Among 8 crystals that contain molybdenum, the task is to identify a crystal whose volume per atom equals 16.59 Å³ within 0.20 Å³. Each candidate in turn is calculated with RPBE in SIESTA.

The mean atomic mass of every candidate is already known and is listed in the following table.

| candidate | mean atomic mass (u) |
|---|---|
| ReMo3 (Pm-3n) | 118.52 |
| Re2WMo5 (P-4m2) | 129.50 |
| NbMoN2 (Pmm2) | 54.22 |
| TaWMo2 (P2/m) | 139.17 |
| Hf2WMoO10 (Cm) | 56.91 |
| Ti2VMo2N5 (I4mm) | 40.86 |
| MoO3 (ReO3 type) | 35.99 |
| HfTiMoN3 (P3m1) | 60.72 |

Among crystals that contain molybdenum, earlier results show that those with a higher mean atomic mass mostly also have a larger volume per atom. This trend guided the choice of candidates.

The first candidate is Hf2WMoO10, and its volume per atom comes out as 14.26 Å³. Since the result lies below the target, the next candidate should have a higher mean atomic mass. This is ReMo3, with 118.52 u, and its calculation gives 15.99 Å³. This is too low, so a crystal with a higher mean atomic mass is tried next: Re2WMo5, whose mean atomic mass is 129.50 u. It gives 16.03 Å³. With the result too low, TaWMo2 is chosen next for its higher mean atomic mass of 139.17 u. It gives 16.69 Å³. This crystal therefore meets the target of 16.59 Å³, and no further candidates need to be examined.